# Dependence of the in-plane stress of Ba3Ge2B6O16 (P-1) on biaxial strain in the (001) plane

At what biaxial strain in the (001) plane does Ba3Ge2B6O16 (P-1) have an in-plane stress of -1.9 GPa, within 0.3 GPa? Calculations with PBEsol in Quantum ESPRESSO answer this. The data cover the settings -2, -1, +1 and +2 % and no others.

The first run, at +2 %, gives 2.8 GPa. It is known that more stretching needs more tensile stress. With the current value too high, the next run uses +1 % and yields 1.5 GPa. A straight line through the last two runs reaches the target at about -1.6 %. The nearest available setting is -2 %, which gives -3.7 GPa. On a straight line through the previous two results the target falls at about -1.0 %. Running at -1 %, the nearest setting, gives -1.7 GPa. With that, the result lies within the tolerance, and the search stops after four runs.